On the share of Rh replaced by Pt required for a given lattice parameter a in Rh (fcc)

Using the unnamed code and r2SCAN, a series of runs was performed on Rh (fcc) to locate the share of Rh replaced by Pt at which its lattice parameter a equals 3.8691 Å within 0.0070 Å. Runs can be carried out at 0, 37.5, 62.5, 75 and 100 % and at no other settings.

At 62.5 %, the initial calculation yields 3.8887 Å. A second run at 0 % is needed to find the direction, since the value so far is too high. It returns 3.7999 Å. A linear estimate from the last two results places the target near 49 %, so the next run is made at 37.5 %, yielding 3.8528 Å. The search ends without a setting that satisfies the tolerance. The target, 3.8691 Å, falls between the results for the adjacent settings 37.5 % and 62.5 %. Of these, 37.5 % comes closest, giving 3.8528 Å. Interpolating linearly, the target would be reached at approximately 49 %.

The table below lists each run described above, in the sequence in which it was performed.

```
share replaced (%)   a (Å)
62.5                3.8887
0                   3.7999
37.5                3.8528
```